Aim of this series: pick out, from 13 crystals that contain lutetium, a crystal with a maximum zone-centre phonon frequency without LO shift of 568.1 cm⁻¹ within 20.0 cm⁻¹, calculating one candidate at a time with MACE-MPA-0 in MACE.

The table below records the volume per atom of the candidates, taken from earlier calculations.

```
candidate,structure,volume per atom (Å³)
Ba2LuTaO6,P4/mmm,15.199
Lu3YNi4Sb4,P-43m,20.714
LuSc2AlO6,P4/mmm,12.145
CaLu2S4,spinel,25.766
LuGaO3,I4/mcm,10.950
CsLuTi2O6,Amm2,13.103
LuZrN2,R-3m,12.604
LaLuO3,P6_3/mmc,16.204
LuMgNO,P4/mmm,11.829
LuScAl2O6,R3,10.634
Lu3Sb2S,P-3m1,25.146
LaLu2YO6,R32,14.429
La2LuScO6,P4/mmm,14.296
```

For crystals that contain lutetium, earlier results showed volume per atom and maximum zone-centre phonon frequency without LO shift moving in opposite directions: where the volume per atom was larger, the maximum zone-centre phonon frequency without LO shift was mostly lower. The candidates were chosen accordingly.

First candidate: LuScAl2O6. Its maximum zone-centre phonon frequency without LO shift came out as 673.1 cm⁻¹. The last result was above the target. Next was CsLuTi2O6, chosen for its larger volume per atom of 13.103 Å³, and it gave 732.9 cm⁻¹. The result for CsLuTi2O6 moved away from the target, against the rule of thumb, so the volume per atom was not all that counted. The search went on. To bring the value down toward the target, a larger volume per atom was tried: LaLuO3, at 16.204 Å³, which gave 576.4 cm⁻¹. The value fell within the tolerance, so the search ended with this crystal.